**Searching among crystals of two elements for a prescribed density**

Using LDA in SIESTA, we calculate the density of 11 crystals of two elements in sequence until one reaches 14.210 g/cm³ within 0.400 g/cm³.

The table lists each candidate with its known mean atomic mass.

| candidate | structure | mean atomic mass (u) |
|---|---|---|
| Zr4H5 | P-42m | 41 |
| TeSe | P2 | 103 |
| CaI2 | Pnnm | 98 |
| HfN | NiAs type | 96 |
| GeS2 | P3_121 | 46 |
| PdTe | R-3m | 117 |
| NbW | Amm2 | 138 |
| NbBi | I4_1md | 151 |
| HfSe2 | Pca2_1 | 112 |
| SiC | R-3m | 20 |
| NbS | rock salt | 62 |

Among crystals of two elements, previous calculations indicate that those with a higher mean atomic mass tend to have a higher density. The search uses this trend.

1. We start with NbS, which gives 6.748 g/cm³.
2. Too low: the next candidate needs a higher mean atomic mass. NbW, at 138 u, yields 14.168 g/cm³.

With the target of 14.210 g/cm³ met, this crystal is the one sought, found after two runs.